### Selecting among crystals of three elements by maximum zone-centre phonon frequency without LO shift

This search covers 11 crystals of three elements. The target maximum zone-centre phonon frequency without LO shift is 912.7 cm⁻¹, with a tolerance of 20.0 cm⁻¹. One candidate at a time is calculated with SevenNet-0, using SevenNet.

The following table gives one known value per candidate, the mean atomic mass.

\begin{tabular}{lrr}
\hline
candidate & structure & mean atomic mass (u) \\
\hline
Al5CoNi4 & P4/mmm & 43 \\
MnWSn & P6\_3/mmc & 119 \\
CuAgS & Cmcm & 68 \\
LuAgO2 & R-3m & 79 \\
Mn2BiSb & P-6m2 & 110 \\
Al4As3P & P3m1 & 45 \\
Mg2MnB6 & C2/m & 19 \\
Ti4CrN5 & Immm & 31 \\
GeSn2Pb & Pmm2 & 129 \\
GaBiO4 & P3\_121 & 57 \\
Cr2SeS & P3m1 & 54 \\
\hline
\end{tabular}

Earlier results for crystals of three elements help here. In them, mean atomic mass and maximum zone-centre phonon frequency without LO shift mostly move in opposite directions. The choice of candidate follows from this.

GaBiO4 is the first candidate. It gives a maximum zone-centre phonon frequency without LO shift of 653.4 cm⁻¹. The value is too low. We therefore choose a crystal with a lower mean atomic mass. That crystal is Mg2MnB6, with 19 u. It gives 901.9 cm⁻¹. The value for Mg2MnB6 is 901.9 cm⁻¹. This meets the target of 912.7 cm⁻¹.